### Al2O3 (corundum): setting the band gap with the uniaxial strain along x

The question here is at which uniaxial strain along x the band gap of Al2O3 (corundum) reaches 6.20 eV, within 0.01 eV. We answer it with PBEsol calculations in the unnamed plane-wave code. The available settings are limited to -2.25, -1.5, -0.75 and 0 %.

The first run, at 0 %, gives 6.03 eV.

The value from the first run, made at one end of the range of settings, is too low. The remaining candidates all lie on one side of it. Taking -1.5 % next, we get 6.20 eV. The search is complete after two runs. The setting -1.5 % gives 6.20 eV, which meets the target of 6.20 eV.